This search looks among 9 crystals with the Heusler structure for a net spin moment per atom of 0.952 μB within 0.030 μB. Each candidate is calculated in turn with WC in GPAW. Earlier calculations already provide density of states near the Fermi level for all candidates, summarised in this table.

| candidate | DOS within 0.2 eV of the Fermi level (states/eV per atom) |
|---|---|
| MnNi2Sb | 0.545 |
| TiAlFe2 | 0.898 |
| MnGaPt2 | 0.513 |
| CrAlFe2 | 1.157 |
| MnFe2Si | 1.007 |
| VFe2Si | 0.936 |
| AlFe2Mo | 0.945 |
| MnGaNi2 | 0.684 |
| MnGaPd2 | 0.486 |

For crystals with the Heusler structure, earlier results indicate that net spin moment per atom mostly falls where density of states near the Fermi level is higher. The search uses this to pick candidates. The search begins with TiAlFe2, which gives 0.228 μB. Since the result is too low, MnGaPd2 is chosen next for its lower density of states near the Fermi level of 0.486 states/eV per atom, and it gives 1.011 μB. Joining the last two results by a straight line gives a density of states near the Fermi level of about 0.517 states/eV per atom. MnGaPt2, with 0.513 states/eV per atom, is nearest among those left and yields 1.007 μB. Too high. Next is MnNi2Sb, whose density of states near the Fermi level of 0.545 states/eV per atom is higher, with a result of 0.960 μB. After four runs, MnNi2Sb gives 0.960 μB, which is close enough to 0.952 μB.